## Adjustment of the share of Al replaced by In to reach a chosen volume per atom for GaAlP2 (Pm)

For GaAlP2 (Pm), we look for the share of Al replaced by In giving a volume per atom of 20.27 Å³, accepting results within 0.10 Å³. The calculations use PBEsol in VASP 6.6.1. Calculations can be carried out only at 0, 25, 50, 75 and 100 %, so any answer is restricted to these settings.

Starting at 100 % gives a value of 22.64 Å³. The first run used a setting at the end of the available range, and its result was too high. Only settings on one side therefore remain, and the next to try is 75 %, which gives 22.02 Å³.

A linear estimate from the last two results puts the target at roughly 4 %, so the next run is at 0 %. It gives 20.29 Å³. The result is close enough to 20.27 Å³, and the search stops here after three runs.